Runs with PBE in Quantum ESPRESSO are made on 14 crystals of space group R-3m that contain molybdenum, one candidate at a time, to find one with a Fermi velocity of 7.5 ×10⁵ m/s to within 0.1 ×10⁵ m/s. The mean atomic mass of every candidate is already known and is listed below.

\begin{tabular}{lr}
\hline
candidate & mean atomic mass (u) \\
\hline
ZrMoN2 & 53.80 \\
TaMoC2 & 75.23 \\
RuMoN2 & 56.26 \\
WMo & 139.90 \\
CrMoN2 & 43.99 \\
WMo3 & 117.92 \\
HfMoC2 & 74.62 \\
W3Mo & 161.87 \\
CrMoC2 & 42.99 \\
RuMo & 98.51 \\
TiMoC2 & 41.96 \\
NbMoN2 & 54.22 \\
Mo2N & 68.64 \\
ZrMoC2 & 52.80 \\
\hline
\end{tabular}

Previous results suggest that, for crystals of space group R-3m that contain molybdenum, the Fermi velocity is mostly higher where the mean atomic mass is higher. Candidates are picked with this in mind.

The first candidate is WMo, and its Fermi velocity comes out as 6.7 ×10⁵ m/s. That is too low, so a crystal with a higher mean atomic mass is next: W3Mo, whose mean atomic mass is 161.87 u. It gives 7.5 ×10⁵ m/s. That matches the target of 7.5 ×10⁵ m/s. Search closed after two runs.